Using PBEsol in Quantum ESPRESSO, we will search for the pressure at which the volume per atom of LaMgScO4 (I4mm) comes to 11.877 Å³, allowing a deviation of 0.030 Å³. Before you choose, check which settings are available. The calculations exist only for 0, 2, 4 and 8 GPa.

As a first run, we take 4 GPa. This gives 11.790 Å³. So far the value is too low. Since pressure lowers the volume per atom, the next setting should lie on the side this points to, so we try 2 GPa. It gives 11.948 Å³. Here no available setting hits the target. Between 2 GPa and 4 GPa, two neighbours, the results fall on either side of 11.877 Å³, and both miss the tolerance. The nearest result comes from 2 GPa: 11.948 Å³. A straight-line estimate puts the target at about 2.9 GPa.